### Adjustment of pressure to a target mean nearest-neighbour distance in Na2LiAg2F5 (Imm2)

We determine the pressure for which the mean nearest-neighbour distance of Na2LiAg2F5 (Imm2) comes to 2.241 Å, within 0.006 Å, by a sequence of calculations with PBE in VASP 6.6.1. At settings other than 0, 3, 6, 9 and 12 GPa, no runs could be done.

At 0 GPa, the first calculation yields 2.284 Å. The current result is too high, and pressure usually brings the atoms closer together. This fixes the side on which the next setting is chosen. At 3 GPa the calculation gives 2.242 Å. The result therefore agrees with the target of 2.241 Å within the tolerance, and no further run is needed.